Which of the 14 crystals that contain gallium reaches a minimum direct gap of 1.375 eV, within 0.200 eV? The candidates are calculated in turn with PBE, using VASP 6.6.1.

Earlier calculations give the mean nearest-neighbour distance for each candidate, as shown below.

```
candidate    structure  mean nearest-neighbour distance (Å)
GaCuPCl            R3m                                 2.30
Al2Ga3SbN6          Cm                                 1.95
Sr2TaGaO6         I4/m                                 2.13
Al5GaSbP5           Cm                                 2.40
Al3Ga2InSb6         C2                                 2.71
GaHF2           P4/mmm                                 1.81
Al3Ga2Sb5          R3m                                 2.69
Al2GaF9         P4/mmm                                 1.84
AlGaSbAs           R3m                                 2.54
LaGa2BO6           R32                                 1.76
Ga3As2P             Cm                                 2.43
GaAgTe2          I-42d                                 2.71
Al4GaP5            I-4                                 2.38
Al2GaAs3          P3m1                                 2.48
```

Among crystals that contain gallium, a larger mean nearest-neighbour distance has mostly been found together with a smaller minimum direct gap in earlier results. The search makes use of this.

1. For Al2Ga3SbN6, taken first, the result is 0.618 eV.
2. The value is below the target, which points to a smaller mean nearest-neighbour distance. Accordingly, LaGa2BO6 (mean nearest-neighbour distance 1.76 Å) is calculated and gives 1.446 eV.

The result falls within the tolerance, and the search among the crystals stops here after two runs.